**Effect of share of Al replaced by Mo on the lattice parameter a of AlRh (CsCl type)**

The question is which share of Al replaced by Mo brings the lattice parameter a of AlRh (CsCl type) to 3.027 Å, within 0.002 Å. It is answered with PBE in Quantum ESPRESSO. The data set covers 0, 6.25, 12.5 and 25 % and no other settings.

The first run, at 0 %, gives 3.002 Å. At the end setting of the first run, the value was too low. So the search can only move one way. 12.5 % comes next, with a result of 3.028 Å. This matches the target of 3.027 Å within the tolerance. The search stops after two runs. For exactly 3.027 Å, interpolation between the runs gives about 12.02 %.